At which pressure does the electron mean free path at 300 K of Pd (fcc) come to 8.4 nm, within 0.1 nm? Calculations with r2SCAN in the unnamed code answer this. The settings that can be run are 0, 5, 10, 15 and 20 GPa, and nothing in between.

The search begins at 0 GPa, which gives 7.8 nm.

Since the starting setting was an extreme one and its result came out too low, the search can only move in one direction. Trying 5 GPa gives 8.4 nm. This result lies within the tolerance, and the search ends here.